**Dependence of the transverse strain of ZrHf3O8 (P-42m) on strain along [001] under uniaxial stress**

This section determines, by PBEsol calculations in ABINIT, the strain along [001] under uniaxial stress for which the transverse strain of ZrHf3O8 (P-42m) is 0.128 %, within 0.020 %. The admissible settings for a run are limited to -2, -1, +1 and +2 %.

The search begins at +2 %, where the result is -0.209 %.
At this stage the result was too low. It is known that a crystal that is stretched in one direction usually shrinks across it. Accordingly, the search moved to -1 %, where the calculated value was 0.116 %.
This satisfies the tolerance. In total the search comprised two runs.